This search concerns 12 crystals of 5 elements, of which one with a band gap within 0.080 eV of 2.000 eV is to be found. Each candidate is evaluated separately in VASP 6.6.1 with PBE.

The formation energy of each candidate is known from earlier calculations and is listed below.

```
candidate,structure,formation energy (eV/atom)
Mg2WMoH4O10,P1,-1.950
LaTiAlSnO6,F-43m,-2.751
TiNbAl4CuRu,Pmm2,-0.308
BiSb3PClO4,Cm,-0.912
Mg4ZnHg3Te6Se2,Cm,-0.592
BaSrCuTeO2,P4/mmm,-1.712
Y3ScAl6In2N12,P31m,-1.017
HfSiGe3SnP8,Pm,0.067
HfTiGaCuO6,R3,-2.361
AlGaIn2As2N2,Pm,-0.162
Mg5ZnHg2Se4S4,P1,-0.950
Na4MgTe2BrCl,I4mm,-1.143
```

The choice of candidates is guided by earlier results for crystals of 5 elements, in which a higher formation energy mostly goes with a smaller band gap.

A first calculation for AlGaIn2As2N2 gave a band gap of 0.000 eV.

To bring the value up, the next pick had a lower formation energy. It was BaSrCuTeO2, whose formation energy was -1.712 eV/atom, and the result was 0.000 eV.

As the last result is too low, LaTiAlSnO6, with a lower formation energy (-2.751 eV/atom), was calculated next and gave 2.005 eV.

This crystal reproduces 2.000 eV within the tolerance and is therefore the one that was looked for.